### Finding, among crystals of space group C2 that contain sulfur, a crystal that meets a required density

The task is to find one of 8 crystals of space group C2 that contain sulfur whose density is 4.894 g/cm³, within 0.040 g/cm³. The density is obtained from calculations with SevenNet-l3i5 in SevenNet, made for a single candidate at a time.

What is known in advance is the mean atomic mass of each candidate, set out below.

```
candidate    mean atomic mass (u)
AlInHgSe2S2                    81
Ge4Se5S3                       65
VSn3Se2S6                      63
In2Cu2SeS3                     66
Mg2C2S3O3                      22
Zr2HfTiS4O4                    50
Zr2HfTiS6O2                    53
HfSn3Se2S6                     74
```

Earlier results for crystals of space group C2 that contain sulfur show that those with a higher mean atomic mass mostly have a higher density as well, and this guides the choice among the candidates. Taking VSn3Se2S6 as the first candidate, we obtain a density of 4.311 g/cm³. This is too low, so a crystal with a higher mean atomic mass comes next: HfSn3Se2S6, whose mean atomic mass is 74 u. It gives 4.875 g/cm³. This meets the target 4.894 g/cm³ within the tolerance, and the search among the crystals concludes after two runs.